A target Young's modulus among crystals that contain cadmium

Candidates: 15 crystals that contain cadmium. Target Young's modulus: 71.2 GPa, within 2.0 GPa. Method: PBE in GPAW 26.7.0, one candidate at a time. The volume per atom of every candidate is known from earlier calculations. It is listed below.

| candidate | structure | volume per atom (Å³) |
|---|---|---|
| CdCu | CsCl type | 16.31 |
| ZnCdSeS | Pmm2 | 24.59 |
| RbCdCl3 | cubic perovskite | 29.26 |
| Zn3CdS4 | P3m1 | 21.51 |
| Cd4Te2SeS | Pm | 31.65 |
| Na6CdCl8 | Fm-3m | 24.51 |
| Li4ZnCd3As4 | P-43m | 20.24 |
| KCdCl3 | cubic perovskite | 28.80 |
| Cd4TeSe3 | P-43m | 31.07 |
| CdO | zinc blende | 16.84 |
| BaSrCd4As4 | C2/m | 27.37 |
| MgZn2CdO4 | P3m1 | 13.34 |
| NaCd3 | Fm-3m | 23.12 |
| CdAg | WC type | 19.45 |
| Li2CdPb | Heusler | 20.14 |

Earlier results cover crystals that contain cadmium. In these, the Young's modulus is mostly lower where the volume per atom is larger. The search uses this as a guide.

1. The search starts with CdAg. The result is 58.6 GPa.
2. Too low. CdCu, with a smaller volume per atom of 16.31 Å³, comes next. It yields 72.2 GPa.

This crystal meets the target of 71.2 GPa. The search stops.